At which biaxial strain in the (0001) plane does the minimum direct gap of Na3TaH6O7 (R3) reach 6.143 eV, within 0.010 eV? HSE06 calculations in VASP answer this. Structural relaxation preceded these calculations and used PBE. Calculations are available only at the following settings: 0, +0.8, +1.6 and +2.4 %.

Starting at 0 %, the value comes out as 6.272 eV. Because the first setting lay at the limit of the range and the value came out too high, only one side is left to search. The run at +0.8 % gives 6.210 eV. By a linear estimate, the target lies at about +1.66 %. The next run uses the nearest available setting, +1.6 %, and gives 6.147 eV. This meets the target of 6.143 eV: +1.6 % gives 6.147 eV, after three runs.